We asked at which biaxial strain in the (001) plane the volume per atom of Hf2VAlO8 (I-4) reaches 10.683 Å³, to within 0.020 Å³, and answered this with PBE calculations in GPAW. Only the settings 0, +1.2, +2.4 and +3.6 % are accessible in these calculations.

A first run at 0 % gives 10.516 Å³. At this point the value is too low. It is known that stretching a crystal usually gives it more volume. Following this, we chose +1.2 %, which gives 10.671 Å³. This value is close enough to the target of 10.683 Å³, and no further runs are needed.